**Finding the pressure that gives InTl2I3 (Cmmm) the wanted mean nearest-neighbour distance**

Calculations with Quantum ESPRESSO 7.5 at the PBEsol level are employed to determine the pressure at which the mean nearest-neighbour distance of InTl2I3 (Cmmm) equals 3.45 Å within 0.01 Å. In practice this question can only be addressed at 0, 1.5, 3 and 4.5 GPa, since these are the only settings at which runs are possible.

The search begins at 1.5 GPa, where the result is 3.50 Å. The result so far was too high, and since pressure usually brings the atoms closer together, the next run used 4.5 GPa, which gave 3.40 Å. A linear estimate based on the two latest runs gives roughly 3.0 GPa, and the calculation at the closest available setting, 3 GPa, returns 3.45 Å. As this result falls within the tolerance around the target of 3.45 Å, the search stopped at this point.